This search looks for the biaxial strain in the (001) plane at which the mean nearest-neighbour distance of SrZrO3 (Pnma) equals 2.2074 Å, with a tolerance of 0.0009 Å. The calculations are done with rigid-ion Morse in LAMMPS. Runs can be performed at 0, +0.75, +1.5 and +2.25 % and at no other settings.

A first calculation at 0 % yields 2.1952 Å. It is established that stretching a crystal usually moves its atoms apart. With the value so far too low, the search continues at +1.5 %. The result is 2.2076 Å.

The target is reached at +1.5 %, which gives 2.2076 Å. An interpolation between the runs places the exact value of 2.2074 Å near +1.476 %.